The question here is at which strain along [100] under uniaxial stress the uniaxial stress of TiAu4 (I4/m) reaches 0.57 GPa, within 0.10 GPa. We answer it with HSE06 calculations in the unnamed code. The set of settings that can be run is fixed to -1.5, -0.75, +0.75 and +1.5 %.

We start at -1.5 % and get -0.86 GPa. Running -0.75 % next gives -0.52 GPa. This setting was chosen because the value was too low and more stretching needs more tensile stress. Drawing a straight line through the last two points puts the target near +1.65 %. We run at +1.5 %, the closest setting we can use, and get 1.18 GPa. A straight line through the last two runs reaches the target at about +0.69 %. The nearest available setting is +0.75 %, which gives 0.60 GPa. The result falls within the tolerance, which completes the search.